We look for the pressure that brings the density of Si3Ge (P2_1/m) to 3.14 g/cm³ within 0.01 g/cm³, using PBE in VASP. Only 0, 1.5, 3 and 4.5 GPa are available as settings for the runs.

We begin with 3 GPa. The result is 3.19 g/cm³. The current result is too high. We use the fact that pressure raises the density and choose 1.5 GPa as the next setting. This run gives 3.14 g/cm³. The result meets the target 3.14 g/cm³ within the tolerance, and we stop here after two runs.